**Picking out one of the crystals of space group R-3m by its effective electron mass**

Here we have 11 crystals of space group R-3m, and we want the one whose effective electron mass is 0.65 mₑ, within 0.03 mₑ. We'll compute effective electron mass candidate by candidate with HSE06 in the unnamed code.

From earlier calculations we already know the band gap for every candidate. The table lists them.

| candidate | band gap (eV) |
|---|---|
| RePbF6 | 3.59 |
| HgCN2 | 1.78 |
| GaAgO2 | 2.03 |
| CuScO2 | 3.63 |
| GaIn4N5 | 1.34 |
| InCuO2 | 1.70 |
| CuBiO2 | 1.70 |
| ZnCN2 | 3.47 |
| KInSe2 | 1.97 |
| MgCN2 | 5.15 |
| AlAgO2 | 2.84 |

So to pick the next candidate, we lean on what earlier results show for crystals of space group R-3m: those with a larger band gap mostly have a larger effective electron mass.

First up is KInSe2: 0.16 mₑ. This is too low. A crystal with a larger band gap is next. This is CuScO2, with a band gap of 3.63 eV. It gives 0.67 mₑ. That matches the target of 0.65 mₑ within the tolerance, so this crystal is the one we wanted.